Calculations with PBE+D3(BJ), carried out in VASP, are used to find the thickness of a film with (100) faces that brings the band gap of SiGeN2O (P2_1) to 2.684 eV, within 0.020 eV. All structures were first relaxed with PBEsol. Calculations are available only at the following settings: 4.8, 9.6, 14.4 and 19.2 Å.

The search begins at 9.6 Å, with a result of 2.823 eV. This is too high. A single run does not show which way to go, so a second run is made at 14.4 Å. It gives 2.943 eV.

Going the other way, to 4.8 Å, gives 2.673 eV. The search is complete after three runs, since the result lies within the tolerance.